**On the biaxial strain in the (100) plane required for a given band gap of B3PN2 (Imm2)**

At which biaxial strain in the (100) plane does the band gap of B3PN2 (Imm2) come to 1.07 eV, within 0.01 eV? Calculations with BLYP, carried out in SIESTA, are used to answer this. Only the settings 0, +1.2, +2.4 and +3.6 % are available for the runs.

At 0 %, the first calculation yields 1.32 eV.

The first run, at the extreme setting, gave a value that was too high, which leaves only one direction open. The run at +1.2 % comes next and yields 1.25 eV.

Taking the last two runs and assuming a straight line, the target is expected near +4.3 %. The nearest possible setting is +3.6 %, and it gives 1.07 eV.

This is within the tolerance, and the search ends here.